**Finding the biaxial strain in the (100) plane that gives SnSeS (P2_1/m) a target minimum direct gap**

At what biaxial strain in the (100) plane does the minimum direct gap of SnSeS (P2_1/m) reach 0.901 eV, within 0.004 eV? We answer this with PBE+D3(BJ) calculations in VASP. The settings open to us are limited to -1.6, -0.8, 0, +0.8 and +1.6 %.

A first calculation at 0 % yields 0.862 eV. This falls short of the target. To find the direction, a second run at -1.6 % was needed, and it gives 0.775 eV. The last two points, joined by a straight line, meet the target at about +0.72 %. We used +0.8 %, the nearest setting, which gives 0.902 eV. Close enough to 0.901 eV, so the search is complete.